Which of these 12 crystals with the zinc-blende structure has an elastic constant C44 of 80 GPa, within 2 GPa? We find out by calculating one candidate after another with PET-OMat-S+D3(BJ) in UPET.

The table lists the volume per atom of every candidate, taken from earlier calculations.

| candidate | volume per atom (Å³) |
|---|---|
| AlSb | 29.1 |
| InN | 15.8 |
| GaP | 20.2 |
| InSb | 35.2 |
| ZrC | 16.1 |
| GaAs | 23.0 |
| SnC | 16.0 |
| GaSb | 28.8 |
| CdSe | 28.7 |
| InP | 25.6 |
| MgO | 12.0 |
| CdTe | 34.7 |

For crystals with the zinc-blende structure, earlier results point one way: a larger volume per atom mostly comes with a lower elastic constant C44. The choice of candidate follows this.

Starting with InSb, we get an elastic constant C44 of 19 GPa.

Since that is too low, we pick a crystal with a smaller volume per atom, namely GaP at 20.2 Å³. It gives 66 GPa.

Linear estimate from the last two results: a volume per atom of about 15.7 Å³. The closest remaining candidate is InN (15.8 Å³). Result: 80 GPa.

That settles it. This crystal is the one looked for.